# Target shear modulus: a search through crystals that contain oxygen

Of 9 crystals that contain oxygen, one was sought with a shear modulus of 34 GPa, within 2 GPa. The shear modulus was calculated candidate by candidate, using MACE-MPA-0 in MACE.

The table below records the formation energy of the candidates, taken from earlier calculations.

| candidate | structure | formation energy (eV/atom) |
|---|---|---|
| Zr2HfSiO8 | Pmmm | -3.19 |
| HfSi2Ge2Sn3O16 | Pmm2 | -2.19 |
| LaTaGe2O6 | C2/m | -2.36 |
| HfNb3O8 | Imm2 | -2.85 |
| SnPbBi2O6 | R-3 | -1.43 |
| BaSrZrRuO6 | F-43m | -2.65 |
| NbO2 | fluorite | -2.42 |
| Ca4Se3O | Pm-3m | -2.05 |
| NaLaRu2O6 | Imm2 | -1.84 |

Among crystals that contain oxygen, a higher formation energy had mostly gone with a lower shear modulus in earlier results. The search was steered by this.

1. Run 1 was on HfNb3O8. The shear modulus came to 77 GPa.
2. Result too high. Moved to a higher formation energy with Ca4Se3O (-2.05 eV/atom): 35 GPa.

That matched the target of 34 GPa within the tolerance, and the search among crystals stopped here.